# Crystals that contain scandium: selection by formation energy

Which of 12 crystals that contain scandium has a formation energy of -1.19 eV/atom, within 0.10 eV/atom? Candidates are calculated one by one with r2SCAN in GPAW 26.7.0. For each candidate, mean nearest-neighbour distance is already known from earlier calculations:

```
candidate            mean nearest-neighbour distance (Å)
ScAl2InN4 (P4mm)                                   2.011
Sc4GeSnTe8 (C222)                                  2.903
Sc2GeTe4 (I-4m2)                                   2.905
ScAlAs2 (P-4m2)                                    2.521
Sc2HfGeO7 (Cm)                                     1.881
LuScAl2O6 (P2_1/c)                                 1.848
Sc3AgAs2Te2 (P-4m2)                                2.694
ScGaAu (P6_3mc)                                    2.686
ScCuTeS (Pmm2)                                     2.463
ScAl2InAs4 (I4/mmm)                                2.728
Sc4Cu3Au (Im-3m)                                   2.845
Y2ScInN4 (P4mm)                                    2.282
```

Earlier results on crystals that contain scandium show a trend: where mean nearest-neighbour distance is larger, formation energy is mostly higher. Candidates are chosen with this in mind.

Sc2HfGeO7 is run first and gives -3.21 eV/atom.

The result is below target, so Sc3AgAs2Te2, with a larger mean nearest-neighbour distance of 2.694 Å, is next. It gives -0.97 eV/atom.

The last two points, joined by a straight line, reach the target at mean nearest-neighbour distance ≈ 2.614 Å. Next ScGaAu (2.686 Å): -0.81 eV/atom.

ScGaAu breaks the rule of thumb. Other factors besides mean nearest-neighbour distance matter here. Result too high. Next candidate ScAlAs2, mean nearest-neighbour distance 2.521 Å, smaller than before. Result -0.81 eV/atom.

The result is above target, so Y2ScInN4, with a smaller mean nearest-neighbour distance of 2.282 Å, is next. It gives -1.47 eV/atom.

Line through the last two results: mean nearest-neighbour distance ≈ 2.383 Å. Nearest candidate left is ScCuTeS at 2.463 Å. It gives -1.12 eV/atom.

Match found after six runs: this is the crystal that was sought.